Target lattice parameter c of GaInSbAs (P3m1): determination of the share of As replaced by P

Calculations with PBE in VASP 6.6.1 determine the share of As replaced by P at which the lattice parameter c of GaInSbAs (P3m1) comes to 7.1285 Å, within 0.0070 Å. Settings other than 0, 25, 50, 75 and 100 % are not available.

First run: 100 %, with 7.0618 Å.

Since the first run, at an extreme setting, came out too low, only the settings on one side remain. Setting 50 % follows and gives 7.1304 Å.

The result is within the tolerance, so the search stops here, after two runs.

Interpolation between the runs puts exactly 7.1285 Å at about 51.4 %.